For Al4PN3 (Pm), the share of Al replaced by Ga is to be found at which the Young's modulus comes to 158 GPa ± 4 GPa. Each setting is calculated with SevenNet-l3i5 in SevenNet 0.13.0. Calculations are available only at the following settings: 0, 25, 50 and 75 %.

The first run, at 50 %, gives 151 GPa. This is too low. One run does not show which way to move, so a second run is made at 25 %. It gives 169 GPa. No available setting meets the target. The neighbouring settings 25 % and 50 % give results on either side of 158 GPa, yet both fall outside the tolerance. Of the two, 50 % comes closest at 151 GPa, and linear interpolation places the target at about 40 %.